# Searching among crystals of space group P2_12_12_1 for a crystal with a chosen band gap

Target for this search: a band gap of 0.592 eV, within 0.100 eV, among 8 crystals of space group P2_12_12_1. Candidates are calculated in turn with PBE in VASP. From earlier calculations, volume per atom is already known for each candidate:

| candidate | volume per atom (Å³) |
|---|---|
| Cu3BiS3 | 19.8 |
| PdAsBr | 22.9 |
| TeO2 | 16.8 |
| Ag2Se | 20.5 |
| Rb2SnO2 | 25.9 |
| PdPBr | 21.8 |
| AlH3Se3 | 17.3 |
| AlH3O3 | 6.9 |

Guiding the choice is a rule from earlier results for crystals of space group P2_12_12_1: as volume per atom rises, band gap mostly falls. A first calculation on AlH3O3 yields 5.729 eV. Since the result is above the target, PdPBr is chosen next for its larger volume per atom of 21.8 Å³. Its result is 0.149 eV. From the last two results, a straight line points to a volume per atom of about 20.6 Å³. Closest to that is Ag2Se, with 20.5 Å³, which gives 0.000 eV. The result for Ag2Se moved away from the target, against the rule of thumb, so volume per atom is not all that counts. The search goes on. Since the result is too low, Cu3BiS3 is chosen next for its smaller volume per atom of 19.8 Å³, and it gives 0.651 eV. Being within the tolerance, this crystal concludes the search.